### Tuning the volume per atom of WSi2 (I4/mmm) by strain along [100] under uniaxial stress

The question addressed here is at which strain along [100] under uniaxial stress the volume per atom of WSi2 (I4/mmm) comes to 13.347 Å³ within 0.010 Å³. Calculations with MACE-MPA-0 in MACE 0.3.16 provide the answer. Runs can be carried out at -3, -2, -1 and 0 %, and at no other setting.

A first calculation at −3 % yields 13.311 Å³.

The value obtained so far is too low. Since stretching a crystal usually gives it more volume, the next run uses −2 %, which gives 13.378 Å³.

Between the neighbouring settings −3 % and −2 % the result passes the target of 13.347 Å³, yet neither value is within the tolerance. The best available approximation is −2 %, which gives 13.378 Å³. Linear interpolation places the target at roughly −2.5 %.